This entry records a search for the biaxial strain in the (0001) plane at which Ge2C3 (R3m) attains a mean nearest-neighbour distance of 1.7620 Å to within 0.0005 Å, using r2SCAN+rVV10 in VASP. For this question the available runs cover -2.25, -1.5, -0.75 and 0 % only.

The search begins at 0 %, where the result is 1.7727 Å. The value so far is too high, and since stretching a crystal usually moves its atoms apart, the next setting to try is -1.5 %, which gives 1.7653 Å. By a linear estimate from the last two runs, the target should lie near -2.17 %. Using the closest available setting, -2.25 %, gives 1.7617 Å. The answer is therefore -2.25 %, with a value of 1.7617 Å, reached in three runs.